# Locating a given density among crystals of three elements

To identify which of 16 crystals of three elements had a density of 5.30 g/cm³ within 0.40 g/cm³, the candidates were calculated individually with PBEsol in VASP.

The candidates are listed below together with their mean atomic mass, which was known in advance.

```json
[
  {"candidate": "YScN2 (P4/mmm)", "mean atomic mass (u)": 40.5},
  {"candidate": "Co5NiIr2 (C2/m)", "mean atomic mass (u)": 92.2},
  {"candidate": "BaZrIn6 (P4/mmm)", "mean atomic mass (u)": 114.7},
  {"candidate": "ZnCo2S4 (spinel)", "mean atomic mass (u)": 44.5},
  {"candidate": "AlGa4Sb5 (I-4m2)", "mean atomic mass (u)": 91.5},
  {"candidate": "Ni2CuIr3 (P3m1)", "mean atomic mass (u)": 126.3},
  {"candidate": "WTeS (F-43m)", "mean atomic mass (u)": 114.5},
  {"candidate": "NaLi7O4 (P-43m)", "mean atomic mass (u)": 11.3},
  {"candidate": "NaLiCl2 (P4/mmm)", "mean atomic mass (u)": 25.2},
  {"candidate": "GeSb2Se4 (R-3m)", "mean atomic mass (u)": 90.3},
  {"candidate": "NbCrSi (P3m1)", "mean atomic mass (u)": 57.7},
  {"candidate": "ZrTiN (Pmn2_1)", "mean atomic mass (u)": 51.0},
  {"candidate": "Ba2CaSi6 (P-3m1)", "mean atomic mass (u)": 53.7},
  {"candidate": "Al6Sb5As (P31m)", "mean atomic mass (u)": 70.5},
  {"candidate": "NbAl2Co (I-4m2)", "mean atomic mass (u)": 51.5},
  {"candidate": "LaMnSi2 (Cmcm)", "mean atomic mass (u)": 62.5}
]
```

Earlier work on crystals of three elements had shown a general tendency for a higher mean atomic mass to accompany a higher density, and the search followed this tendency.

1. For NaLi7O4, the first candidate, the calculated density was 2.11 g/cm³.
2. To raise the result, a candidate with a higher mean atomic mass was selected, namely YScN2 (40.5 u). It gave 5.23 g/cm³.

With this result the search was complete, as the crystal met the target.